Among 16 carbon-doped crystals, I searched for one with a substitution energy of 4.231 eV, to within 0.100 eV, calculating candidates one by one with PBEsol in VASP. Earlier calculations give the following change in volume per atom for the candidates:

| candidate | crystal structure | defect | change in volume (%) |
|---|---|---|---|
| TaWMoN3 | P3m1 | C-doped, cell of 24 atoms | 0.127 |
| YScN2 | P4/mmm | C-doped, cell of 32 atoms | 0.652 |
| InB2AsP2 | I-4m2 | C-doped, cell of 30 atoms | -3.470 |
| Hf3N4 | I-43d | C-doped, cell of 28 atoms | 0.603 |
| B3PN2 | P3m1 | C-doped, cell of 24 atoms | 0.092 |
| AlGa2N3 | P3m1 | C-doped, +4.5% biaxial strain in the (0001) plane, cell of 24 atoms | 0.480 |
| Na3N | P6/mmm | C-doped, cell of 32 atoms | 2.003 |
| Si | C2/m | C-doped, cell of 32 atoms | -3.972 |
| RuB2 | Pmmn | C-doped, cell of 24 atoms | -0.431 |
| NbN | WC type | C-doped, cell of 36 atoms | 0.225 |
| Ti2TaWN4 | P3m1 | C-doped, cell of 32 atoms | 0.349 |
| HfNbN2 | P-6m2 | C-doped, cell of 36 atoms | 0.322 |
| Li3BN2 | I4_1/amd | C-doped, cell of 24 atoms | 2.938 |
| HfMoN2 | P-6m2 | C-doped, cell of 36 atoms | 0.229 |
| Sr2NCl | R-3m | C-doped, +1% biaxial strain in the (0001) plane, cell of 28 atoms | 0.319 |
| InN | wurtzite | C-doped, cell of 36 atoms | 0.433 |

I rely on a trend seen in earlier results for carbon-doped crystals: those with a larger change in volume per atom mostly have a higher substitution energy.

My first calculation is for C-doped InN. The result is 3.268 eV. The value falls short, so the next candidate is C-doped Na3N, with the larger change in volume per atom of 2.003 %. I get 3.239 eV. C-doped Na3N did not behave as the rule of thumb predicts and moved the value away from the target. I conclude that the change in volume per atom is not everything and continue. To bring the value up I go to a larger change in volume per atom: C-doped Li3BN2 at 2.938 % gives 4.193 eV. This crystal meets the target within the tolerance, and I stopped after three runs.